Here's the question. We have 12 films that contain tin. Which one has a surface energy of 1.4 J/m², within 0.1 J/m²? We calculate the surface energy with HSE06 in the unnamed code, one candidate at a time. First, the mean nearest-neighbour distance of each candidate. These come from earlier calculations.

\begin{tabular}{lrrr}
\hline
candidate & crystal structure & film & mean nearest-neighbour distance (Å) \\
\hline
CaSnO3(10-11) & R-3 & 13.6 Å & 2.07 \\
Cd2SiSnP4(100) & I-4 & 8.6 Å & 2.36 \\
BeAg2SnS4(100) & I-4 & 14.1 Å & 2.23 \\
CdSn4Se5(110) & I4/m & 13.2 Å & 2.72 \\
SnO2(110) & Pbcn & 7.3 Å & 1.99 \\
Zn2GeSnAs4(100) & I-4 & 5.7 Å & 2.44 \\
Sr2SnO4(110) & Cmce & 10.4 Å & 2.13 \\
GeSn4Te5(100) & I4 & 14.7 Å & 2.90 \\
Sn2Te5(100) & C2/m & 11.7 Å & 2.84 \\
Ba2Sn3O8(110) & C2/m & 17.1 Å & 2.12 \\
Ca2SnO4(100) & Pbam & 5.7 Å & 2.10 \\
Ag2SnSeS2(100) & Cmc2\_1 & 12.2 Å & 2.43 \\
\hline
\end{tabular}

We look at earlier results for films that contain tin. Those with a larger mean nearest-neighbour distance mostly show a lower surface energy. So we choose with that in mind.

The first run is Ag2SnSeS2(100), and it gives 0.1 J/m². That's below the target. We go for a smaller mean nearest-neighbour distance: SnO2(110), with 1.99 Å. Result: 1.3 J/m². That matches 1.4 J/m². This is the one. It took two runs.